**Finding the biaxial strain in the (0001) plane at which Co3Pt2 (P-3m1) reaches a target strain normal to the plane**

We want the biaxial strain in the (0001) plane at which Co3Pt2 (P-3m1) has a strain normal to the plane of -0.819 %. A tolerance of 0.100 % is allowed. The runs use PBEsol in GPAW. Runs are possible only at -1.5, -0.75, +0.75 and +1.5 %.

Starting at +0.75 % gives -0.540 %. So far the value is too high. Physics helps here: a crystal that is stretched in a plane usually gets thinner across it. The next run therefore uses +1.5 % and gives -1.114 %. The neighbours +0.75 % and +1.5 % enclose the target of -0.819 %. Still, neither result is within the tolerance. The best available setting is +0.75 %, with -0.540 %. A linear estimate places the target at roughly +1.11 %.